Target for this search: a strain normal to the plane of -3.0 % for BiSBr (Pnma), within 0.3 %, set by choosing the biaxial strain in the (100) plane. The runs are done with PBE+D3 in SIESTA 5.4.2. For now, the runs are limited to the settings -3, -1.5, +1.5 and +3 %.

Starting at +1.5 %, the calculation gives -1.4 %.

The value so far is too high. Because a crystal that is stretched in a plane usually gets thinner across it, the next run uses +3 %, which gives -2.8 %.

That is close enough to -3.0 %, and the search stops after two runs.